### Setting the biaxial strain in the (001) plane to reach a wanted mean nearest-neighbour distance for La2ZnAu (P4/mmm)

We want the biaxial strain in the (001) plane that brings the mean nearest-neighbour distance of La2ZnAu (P4/mmm) to 3.2848 Å, with a tolerance of 0.0010 Å. To find it, we run calculations with PBE in Quantum ESPRESSO 7.5 at several settings. Keep in mind that results can be obtained for 0, +0.8, +1.6 and +2.4 % only, so those are the settings we can check.

At 0 %, the first calculation gives 3.2677 Å. The value so far is too low. Since stretching a crystal usually moves its atoms apart, the next setting should be +0.8 %. It gives 3.2769 Å. Drawing a straight line through the last two points, we expect the target near +1.49 %. We run the closest setting, +1.6 %, and get 3.2853 Å. We are within the tolerance now, and the search stops.